Here the pressure is varied until the mean nearest-neighbour distance of Ta2Pb2O7 (Fd-3m) comes to 2.0661 Å, allowing 0.0020 Å either way. Each run is an AM05 calculation in VASP 6.6.1. Runs can be set up at 0, 3, 6 and 12 GPa, but not at any setting other than these.

A first run at 0 GPa comes out at 2.0852 Å. So far the result is too high, and because pressure usually brings the atoms closer together, the search moves to 3 GPa. That run gives 2.0755 Å.

From a straight line through the two most recent results, the target should be at about 5.9 GPa. The run at 6 GPa, as close as possible to that, gives 2.0665 Å. At 6 GPa the result, 2.0665 Å, is close enough to 2.0661 Å, so the search ends after three runs.

Here are all the runs described above, in the order they were made:

\begin{tabular}{lr}
\hline
pressure (GPa) & mean nearest-neighbour distance (Å) \\
\hline
0 & 2.0852 \\
3 & 2.0755 \\
6 & 2.0665 \\
\hline
\end{tabular}